Finding a wanted band gap among crystals that contain gallium

Which of 15 crystals that contain gallium has a band gap of 4.7 eV, within 0.2 eV? To answer this, the band gap is computed with G0W0@PBE, using VASP, for one candidate at a time. All structures had first been relaxed using r2SCAN, and these calculations start from the relaxed geometries. The table lists each candidate together with its mean atomic mass, which is already known.

```
candidate      structure  mean atomic mass (u)
AlGa2As3           I-4m2                    65
Al2Ga4As3P3           Pm                    54
GaP             wurtzite                    50
CsGaS2              C2/c                    67
Ga4As3P             Amm2                    67
AlGa5As4P2          Pmm2                    61
YScGa4N6              Cm                    41
GaInAsP             Pmm2                    73
Ga2O3               R-3c                    37
Cs2AlGaS4             C2                    61
Al2Ga3InAs6         P3m1                    69
Al2Ga4SbAs3P2         Cm                    62
Sr2GaSbO6          Fm-3m                    46
Al3GaSb2As2           Pm                    68
GaAlP2             P-4m2                    40
```

The choice is guided by earlier results for crystals that contain gallium, in which a higher mean atomic mass was mostly accompanied by a smaller band gap. The first candidate is GaInAsP, whose band gap comes out as 0.9 eV. The result lies below the target, so the search turns to YScGa4N6, whose mean atomic mass of 41 u is lower. Its calculated value is 3.7 eV. The value falls short of the target. The next choice is Ga2O3, which has a lower mean atomic mass of 37 u, and the calculation gives 4.7 eV. This is close enough to the target of 4.7 eV, and the search among the crystals ends here.